## Finding the biaxial strain in the (001) plane that gives Fe9Pd2Pt (P4/mmm) its desired strain normal to the plane

At which biaxial strain in the (001) plane does the strain normal to the plane of Fe9Pd2Pt (P4/mmm) reach 1.7 %, within 0.2 %? Calculations with EAM in LAMMPS 22 Jul 2025 are used to answer this question. Within this study, a crystal can be computed at -1, -0.5, +0.5 and +1 % only.

An initial run is made at +1 %, and it gives -1.9 %. It is well established that a crystal that is stretched in a plane usually gets thinner across it. As the current result was too low, the setting -0.5 % was the sensible next choice, and it returned 0.8 %. On a linear estimate from the last two runs, the target lies near -1.00 %. The nearest setting on offer is -1 %, with a result of 1.6 %. That is close enough to the target of 1.7 %, so the search stops after three runs.